# Finding a target elastic constant C12 among crystals with the half-Heusler structure that contain silicon

We looked for a crystal among 9 crystals with the half-Heusler structure that contain silicon whose elastic constant C12 is 202 GPa, within 3 GPa, calculating one candidate at a time using PBEsol in CP2K 2026.2. The formation energy of each candidate is known from earlier calculations and listed below.

| candidate | formation energy (eV/atom) |
|---|---|
| TiCoSi | -0.60 |
| NbCoSi | -0.67 |
| VMoSi | 0.36 |
| HfNiSi | -0.88 |
| TaCoSi | -0.67 |
| PtMoSi | 0.04 |
| VCoSi | -0.57 |
| NiRuSi | 0.05 |
| NiPdSi | -0.18 |

Earlier data on crystals with the half-Heusler structure that contain silicon point the way here. Those with a higher formation energy mostly show a higher elastic constant C12.

1. The first candidate is TaCoSi, whose elastic constant C12 comes out at 139 GPa.
2. That is too low, so a crystal with a higher formation energy comes next: NiRuSi, with a formation energy of 0.05 eV/atom. It gives 204 GPa.

That settles it. This crystal is the one looked for, after two runs in total.